# Finding a match for a given mean nearest-neighbour distance in crystals that contain zirconium

Search among 15 crystals that contain zirconium for a mean nearest-neighbour distance of 2.055 Å, tolerance 0.020 Å. Method: LDA in VASP 6.6.1, one candidate per run.

The table lists the known mean atomic mass of each candidate.

| candidate | mean atomic mass (u) |
|---|---|
| ZrTiSi4 (Pmmn) | 41.91 |
| ZrMoS4 (P-6m2) | 52.57 |
| Zr2Ni (I4/mcm) | 80.38 |
| ZrNi2Sb (Heusler) | 82.59 |
| ZrO2 (I4_1/amd) | 41.07 |
| ZrSi3Ge2C2 (P3m1) | 43.10 |
| Ca2ZrPbO6 (P4/mmm) | 47.46 |
| Zr6HfCN6 (Cm) | 58.71 |
| ZrNbGe2O6 (P4/mmm) | 42.54 |
| ZrHf3N4 (Imm2) | 85.34 |
| ZrAs (P6_3/mmc) | 83.07 |
| Zr2WN3 (P-3m1) | 68.05 |
| ZrHf3O8 (P-4m2) | 62.89 |
| Zr3V2CN4 (R-3m) | 44.36 |
| ZrAgGe2 (P4/nmm) | 86.09 |

Earlier results on crystals that contain zirconium are used here. In that group, the mean nearest-neighbour distance is mostly larger where the mean atomic mass is higher. First candidate: ZrNi2Sb. Its mean nearest-neighbour distance is 2.679 Å. Too high, so we look for a lower mean atomic mass. ZrO2 has 41.07 u. It gives 2.054 Å. The target was 2.055 Å. This crystal meets it, so the search stops.